It was to be found at which strain along [111] under uniaxial stress the volume per atom of AlNi (CsCl type) comes to 11.196 Å³, within 0.020 Å³. For this, calculations were run with LDA in CP2K. The settings at which runs are possible are limited to -1.5, 0, +1.5 and +3 %.

The first run, at +3 %, gave 11.441 Å³. The run so far gave a value that is too high, and stretching a crystal usually gives it more volume. This points towards 0 %, which was run next and gave 11.252 Å³.

A straight line through the last two runs reaches the target at about -0.9 %. The nearest available setting, -1.5 %, was run next and gave 11.155 Å³. The target of 11.196 Å³ could not be met within the tolerance. It falls between the results for -1.5 % and 0 %, two neighbouring settings, and of these -1.5 % is closer, with 11.155 Å³. Interpolating linearly between the two results places the target at about -0.9 %.